Problem: among 9 crystals that contain potassium, find one with a density within 0.1 g/cm³ of 4.2 g/cm³. Method: PBEsol, in GPAW, calculating one candidate after another. To guide the search, we use the mean atomic mass of each candidate, which is already available:

| candidate | mean atomic mass (u) |
|---|---|
| CsKSnH6O6 (R3) | 26 |
| K5AuAs2 (P6_3/mmc) | 68 |
| KCu2Se2 (I4/mmm) | 65 |
| CsK3SeS5 (Cm) | 49 |
| K7NaS4 (P-43m) | 35 |
| KAlTe2 (I4/mcm) | 80 |
| K3AuGe4 (Pmmn) | 76 |
| K6Br3N (Fm-3m) | 49 |
| Rb2KAsCl5F (I4mm) | 48 |

We can be guided by a trend seen before in crystals that contain potassium: those with a higher mean atomic mass mostly have a higher density. Starting with K7NaS4, we find a density of 1.9 g/cm³. The value falls short, which points to a crystal with a higher mean atomic mass. For K3AuGe4 (mean atomic mass 76 u) the calculation yields 4.2 g/cm³. That matches the target of 4.2 g/cm³, and the search is complete.